Which share of Ti replaced by V gives TiN (rock salt) the wanted density

At which share of Ti replaced by V does the density of TiN (rock salt) come to 5.93 g/cm³, within 0.04 g/cm³? This was answered with PBEsol calculations in VASP. Runs were possible only at 0, 25, 50, 75 and 100 %.

Run 1 was made at 75 % and gave 6.15 g/cm³. The value was above the target. With a single run the direction was unknown, so a second run followed at 100 %, giving 6.37 g/cm³.

From a straight line through the last two points, the target lay at about 50 %. A run at the nearest available setting, 50 %, returned 5.93 g/cm³. As this lay within the tolerance, the search stopped here, having used three runs.